### Selecting from films that contain hafnium by work function

This entry records a search among 13 films that contain hafnium for one with a work function of 2.7 eV, within 0.1 eV. Candidates are calculated one after another with PBEsol, using Quantum ESPRESSO 7.5. Each candidate's mean nearest-neighbour distance is already known from earlier work and is given in the table below.

| candidate | crystal structure | film | mean nearest-neighbour distance (Å) |
|---|---|---|---|
| HfFe2W(110) | P4/mmm | 6.4 Å | 2.5026 |
| HfMoSi(010) | Pnma | 5.2 Å | 2.5652 |
| HfTiCrN3(110) | I4mm | 6.5 Å | 2.0338 |
| ZrHfN2(11-20) | P-6m2 | 9.4 Å | 2.1705 |
| Zr3Hf(0001) | P6_3/mmc | 10.2 Å | 3.0082 |
| Hf2NiRu(110) | P4/mmm | 8.9 Å | 2.5990 |
| HfTiN(010) | Cmmm | 11.2 Å | 2.1136 |
| HfMoCN(11-20) | P3m1 | 4.5 Å | 2.0679 |
| ZrHf2TiSi4(100) | – | 7 Å, Zr at the surface | 2.4991 |
| HfTi5N6(100) | C2/m | 9.0 Å | 2.0386 |
| SrHfB2C2(11-20) | P-3m1 | 4.4 Å | 1.9444 |
| HfTa2C3(10-10) | P-3m1 | 5.5 Å | 2.0349 |
| Hf2GaSi(100) | Pmn2_1 | 7.4 Å | 2.5847 |

Candidates are picked using a trend seen in earlier results for films that contain hafnium, where a larger mean nearest-neighbour distance mostly goes with a larger work function. The first calculation, for ZrHfN2(11-20), gives a work function of 3.9 eV. Too high, so SrHfB2C2(11-20) is chosen next for its smaller mean nearest-neighbour distance of 1.9444 Å. Its result is 2.7 eV. The search is complete after two runs, as this is the crystal sought.